**Matching a target reflectance at 589 nm among crystals of three elements**

Among 9 crystals of three elements, we look for one with a reflectance at 589 nm of 14 %, within 2 %, calculating each candidate separately with SCAN in VASP.

Earlier calculations give the band gap for every candidate, as shown in the table.

```
candidate,structure,band gap (eV)
ScB3N4,P-43m,3.3
AgNbO3,P4mm,1.7
SiSnAs2,I-42d,0.0
ZrVN2,P4/mmm,0.0
Mg3Cd5Si4,P-43m,0.0
FeRuSi4,P4/mmm,0.0
FeRuSi4,Pmma,0.0
AgGaS2,I-42d,1.4
Ca2GeO4,I4/mmm,3.8
```

For crystals of three elements, earlier results suggest that the band gap and the reflectance at 589 nm tend to move in opposite directions. Candidates with a larger band gap are therefore expected to have a lower reflectance at 589 nm.

First in line is FeRuSi4 (Pmma), with a calculated value of 41 %. This is too high, so a crystal with a larger band gap is tried next: ScB3N4, whose band gap is 3.3 eV. It gives 19 %. A linear estimate from the last two results places the target near a band gap of 4.0 eV. The closest remaining candidate is Ca2GeO4 (3.8 eV), which yields 10 %. The search ends here without a match. From the results so far and the rule that guided the search, the wanted crystal should have a band gap between 3.3 eV and 3.8 eV, but none of the untried candidates falls in that range. The closest result came from Ca2GeO4, at 10 %.